The aim is to find the pressure at which the band gap of CaZn2O3 (P3m1) reaches 1.29 eV, to within 0.01 eV. This is determined from calculations with LDA in FLEUR. Structural relaxation was carried out separately, with PBEsol, before these values were calculated. Calculations are available only at 0, 3, 6 and 12 GPa.

A first run at 3 GPa yields 1.22 eV. The result falls short of the target, and a second point is needed to see which way to go. At 6 GPa the value is 1.25 eV.

A linear estimate from the last two runs puts the target at roughly 10.0 GPa. The closest setting available is 12 GPa, and it gives 1.29 eV. This meets the target within the tolerance, so the search is complete after three runs.